For SiSn3O8 (R-3), the biaxial strain in the (0001) plane is to be found at which the volume per atom equals 10.73 Å³ within 0.02 Å³. To this end, a series of calculations is performed in SIESTA with optB88-vdW. Runs were possible at -1, -0.5, 0, +0.5 and +1 % only, and the discussion below is confined to these settings.

At +1 %, the initial calculation yields a value of 10.83 Å³.
At +0.5 %, the calculation gives 10.74 Å³. This setting was selected because the preceding value was too high and because stretching a crystal usually gives it more volume.
The result at +0.5 %, 10.74 Å³, lies within the tolerance of the target, so that two runs suffice.